We look for the biaxial strain in the (001) plane at which SrTiO3 (cubic perovskite) has an electronic permittivity of 6.382, within 0.004. The runs use PBEsol in VASP 6.6.1. Only the following settings are available for calculation: 0, +1, +2 and +3 %.

The first run, at 0 %, gives 6.357. The first run used a setting at one end of the range, and its value was too low. Only settings on one side remain, so the next run uses +2 %. It gives 6.410. Fitting a straight line to the last two runs gives roughly +0.9 %. The closest setting is +1 %, where the value is 6.383. This meets the target 6.382 within the tolerance. The search ends, having taken three runs.

The runs described above are listed below in the order in which they were made.

| strain (%) | electronic relative permittivity |
|---|---|
| 0 | 6.357 |
| 2 | 6.410 |
| 1 | 6.383 |